The target is a volume per atom of 24.80 Å³ for Mg2SeS (P-4m2), within 0.01 Å³. The setting to vary is the strain along [100] under uniaxial stress. Each run uses SevenNet-l3i5 in SevenNet 0.13.0. Only the following settings can be computed: -3, -2, -1 and 0 %.

We start at -1 %. The result is 24.90 Å³.

The value so far is too high. We know that stretching a crystal usually gives it more volume. The next setting is therefore -2 %. It gives 24.80 Å³. That lies within the tolerance. The search took two runs.